Search over strain along [11-20] under uniaxial stress for MgCd2Te3 (P3m1). Goal: uniaxial stress = -0.93 GPa within 0.09 GPa. Runs: PBEsol, VASP. Runs are available only at -2.4, -1.2, +1.2 and +2.4 %.

Initial setting -1.2 %, result -0.46 GPa. Value so far is too high. Since more stretching needs more tensile stress, the next setting is -2.4 %, which gives -0.95 GPa. This is within the tolerance around the target of -0.93 GPa, so the search ends here after two runs.